Candidates from crystals that contain caesium for a required volume per atom

Aim: among 10 crystals that contain caesium, find one with a volume per atom of 32.779 Å³ (tolerance 0.600 Å³). Each candidate is calculated in turn with PET-OMat-S+D3(BJ), using UPET.

Known mean atomic mass for all candidates:

| candidate | structure | mean atomic mass (u) |
|---|---|---|
| CsPbBr2Cl | P4/mmm | 107 |
| Cs2ScTlCl6 | Fm-3m | 73 |
| Cs5Sr2Bi2Sb | I4mm | 138 |
| CsAuBr2Cl | Cm | 105 |
| Cs2NaScCl6 | Fm-3m | 55 |
| Cs2BiAsO4 | C2 | 77 |
| Cs4ZrHfI8Br4 | C2/m | 119 |
| Cs2SrZnBr6 | I4/m | 90 |
| CsZnPS4 | I-4 | 51 |
| CsTlP2S6 | Imm2 | 59 |

Within crystals that contain caesium, earlier results suggest that a higher mean atomic mass mostly means a larger volume per atom. Candidates picked with that in mind. The first crystal calculated is Cs5Sr2Bi2Sb, giving 49.355 Å³. Since the last result is too high, tried Cs2BiAsO4 (a lower mean atomic mass, 77 u) and got 23.318 Å³. From a linear estimate the target should lie at a mean atomic mass of about 99 u. The nearest candidate still untried is CsAuBr2Cl, at 105 u, which gives 32.969 Å³. This crystal meets the target of 32.779 Å³. Search ended after three runs.